Screening crystals that contain sulfur by longitudinal speed of sound

Target: a longitudinal speed of sound of 5.572 km/s, within 0.070 km/s. Candidates: 10 crystals that contain sulfur. Each is calculated in turn with MACE-MPA-0, using MACE. The mean atomic mass of each candidate is already known:

| candidate | structure | mean atomic mass (u) |
|---|---|---|
| Zn2Cd2Te2SeS | Pmm2 | 90.2 |
| CuSiAsS | R3m | 49.7 |
| Mg2CdHgTe3S | Pmm2 | 97.1 |
| ZnCdSeS | Pmm2 | 72.2 |
| Mg2ScCuS4 | I-42m | 35.7 |
| SiGeS4 | P2_1 | 38.2 |
| Cd2PbS3 | P-3m1 | 88.0 |
| MgHg3S3O | P3m1 | 92.3 |
| NaFe2S4 | P2/m | 37.6 |
| Zr2HfMoS8 | C2/m | 59.4 |

In earlier results for crystals that contain sulfur, mean atomic masses and longitudinal speeds of sound mostly move in opposite directions. A higher mean atomic mass thus suggests a lower longitudinal speed of sound.

MgHg3S3O is calculated first and gives 3.332 km/s.

The value falls short of the target, so the choice moves to a lower mean atomic mass. Mg2ScCuS4 (35.7 u) gives 5.532 km/s.

This matches the target of 5.572 km/s, so this crystal is the one sought. The search ends after two runs.